The aim is to find the biaxial strain in the (0001) plane for which Sc4In3N7 (R-3m) has a mean nearest-neighbour distance of 2.246 Å, to within 0.002 Å. Calculations with PET-OMAD-S, carried out in UPET, serve this purpose. For this purpose, computations are limited to the values -2, -1, 0, +1 and +2 %.

At +2 %, the first run produces a value of 2.281 Å. It is known that stretching a crystal usually moves its atoms apart. As the value at this stage is too high, the search proceeds to +1 %, which gives 2.270 Å. A straight line fitted to the last two values meets the target at approximately -1.2 %. The run at -1 %, the setting closest to this estimate, returns 2.247 Å. The value falls within the accepted tolerance, which brings the search to an end after three runs.